Finding the biaxial strain in the (0001) plane that gives ZrN (NiAs type) a chosen density

Using PBE in Quantum ESPRESSO 7.5, I searched for the biaxial strain in the (0001) plane at which ZrN (NiAs type) has a density of 7.477 g/cm³, with a tolerance of 0.030 g/cm³. Because the available runs cover just -4.5, -3, -1.5 and 0 %, the question can only be answered to the resolution of these settings.

Starting at -4.5 % gives a value of 7.712 g/cm³. It is known that stretching a crystal usually lowers its density. As the result up to this point was too high, this pointed towards -1.5 %, which gave 7.376 g/cm³. A linear estimate based on the last two runs gives about -2.4 %. The nearest available setting is -3 %, and there the result is 7.542 g/cm³. The search found no setting within the tolerance. The results for -3 % and -1.5 %, which are neighbours, lie on either side of the target of 7.477 g/cm³. Of these, -3 % is closer, with 7.542 g/cm³. By linear interpolation, the target would be reached at about -2.4 %.